The question is at which strain along [110] under uniaxial stress the mean nearest-neighbour distance of BaTiO3 (cubic perovskite) reaches 2.126 Å, within 0.002 Å. Calculations with PBEsol in the unnamed code answer it. The calculations cover only the settings -3.6, -2.4, -1.2 and 0 %.

The first setting is 0 %. It gives 2.149 Å.

The next run uses −2.4 % and gives 2.127 Å. This choice follows from the last result, which was too high, and from the fact that stretching a crystal usually moves its atoms apart.

That is within the tolerance, so no further run is needed.